At what biaxial strain in the (0001) plane does the volume per atom of AlFe2BiO6 (R3) reach 11.305 Å³, to within 0.020 Å³? This is answered with a series of MACE-MPA-0 calculations in MACE 0.3.16. Only the settings -4.5, -3, -1.5 and 0 % are available for runs in this workflow.

At 0 %, the initial run yields 11.493 Å³.
At this point the result is too high. It is known that stretching a crystal usually gives it more volume, so the search moves to −3 %, obtaining 11.193 Å³.
Drawing a straight line through the two most recent points suggests about −1.9 %. The closest setting that can be used is −1.5 %, yielding 11.299 Å³.
The result is close enough to 11.305 Å³, and the search stops here after three runs.